**Locating a wanted elastic constant C12 among crystals of three elements**

Among 9 crystals of three elements, the aim is to find a crystal with an elastic constant C12 of 55.9 GPa, within 2.0 GPa. The calculations use PBEsol+D3(BJ) in VASP and treat one candidate at a time. Earlier calculations give the following mean nearest-neighbour distance for each of the candidates.

| candidate | structure | mean nearest-neighbour distance (Å) |
|---|---|---|
| Ga4SbAs3 | P-43m | 2.4629 |
| Cd3PbTe4 | P-43m | 2.8327 |
| Sr3BiP | Pm-3m | 3.0416 |
| ZnCd3Te4 | P-43m | 2.6742 |
| Sr3BiAs | Pm-3m | 3.0938 |
| Al4SbAs3 | P-43m | 2.4756 |
| CuInS2 | P-4m2 | 2.3121 |
| In4SbAs3 | P-43m | 2.6433 |
| InCuSe2 | P-4m2 | 2.4261 |

Since earlier results for crystals of three elements show that those with a larger mean nearest-neighbour distance mostly have a lower elastic constant C12, the mean nearest-neighbour distance of each candidate offered a guide to where its elastic constant C12 would lie.

In4SbAs3 is calculated first. Its elastic constant C12 is 46.1 GPa.

The result lies below the target. The next candidate therefore has a smaller mean nearest-neighbour distance: Al4SbAs3, at 2.4756 Å, which gives 54.8 GPa.

The crystal therefore meets the condition, and no further candidates need to be checked.